Calculations with CHGNet 0.3.0, done in the chgnet package, are used to find the biaxial strain in the (111) plane at which the volume per atom of ZnS (zinc blende) comes to 20.01 Å³, within a tolerance of 0.03 Å³. For reference, the available settings are -1, -0.5, 0, +0.5 and +1 %, and no others.

The first run, at +1 %, gives 20.50 Å³. The value so far is too high. Since stretching a crystal usually gives it more volume, the next run moves to +0.5 %, which gives 20.32 Å³. A linear estimate based on the two most recent runs points to about −0.36 %. Running at the nearest setting, −0.5 %, gives 20.11 Å³. A straight line through the last two runs reaches the target at about −0.98 %. The nearest available setting is −1 %, which gives 20.00 Å³. This falls within the tolerance, so the search is complete.

Below, the runs described in this text are set out in the order they were done.

| strain (%) | volume per atom (Å³) |
|---|---|
| 1 | 20.50 |
| 0.5 | 20.32 |
| −0.5 | 20.11 |
| −1 | 20.00 |